Setting pressure to reach a chosen lattice parameter a in VAlSe2O2 (P-6m2)

For VAlSe2O2 (P-6m2), the question is which pressure yields a lattice parameter a of 2.742 Å, within 0.002 Å. The answer is sought through PBE+D3(BJ) calculations performed with VASP. Calculations are available only at the following settings: 0, 2, 4 and 6 GPa.

The search begins at 0 GPa, which gives 2.768 Å. At this stage the result is too high. It is known that pressure usually shortens the lattice parameters. The search therefore moves to 4 GPa, where the value is 2.743 Å. The value is sufficiently close to the target of 2.742 Å, and the search is complete after two runs.